### Crystals that contain sodium: picking one by its band gap

Which of these 15 crystals that contain sodium has a band gap of 2.3 eV, within 0.2 eV? We find out by running r2SCAN in VASP 6.6.1 on one candidate at a time. We don't relax the structures in these runs. That step uses PBE, a different method, and happens first.

The mean atomic mass is known for each crystal, and we list it below:

| candidate | structure | mean atomic mass (u) |
|---|---|---|
| NaYC2O6 | C2 | 23 |
| NaBiS2 | P4/mmm | 74 |
| NaAu2 | cubic Laves | 139 |
| Na5In3O4 | Cmmm | 44 |
| NaBiO2 | C2/m | 66 |
| NaCuCl2 | P3m1 | 39 |
| Na3Li3Sb2 | P3m1 | 42 |
| Na2NiO2 | Immm | 27 |
| KNa2SbI6 | P4/m | 97 |
| Na2CuW2O8 | P-1 | 47 |
| NaFeAs | P4/nmm | 51 |
| NaSc2NbO6 | P4mm | 30 |
| NaYZr2O6 | Amm2 | 39 |
| NaTiS2 | R-3m | 34 |
| Na2LiSbI6 | P4/m | 94 |

Here the mean atomic mass helps us. For crystals that contain sodium, earlier results show that a higher mean atomic mass mostly means a smaller band gap, so we pick candidates accordingly. We begin with Na5In3O4 and get 0.0 eV. Too low. We move to a lower mean atomic mass and take NaYC2O6, whose mean atomic mass is 23 u. It gives 5.3 eV. Fitting a straight line to the last two results, we land at a mean atomic mass of roughly 35 u. Among those left, NaTiS2 is closest with 34 u, and it gives 0.0 eV. We take a linear estimate through the last two results: a mean atomic mass of about 29 u. The best match left is NaSc2NbO6, at 30 u, which gives 2.3 eV. This crystal fits 2.3 eV, and the search ends here after four runs.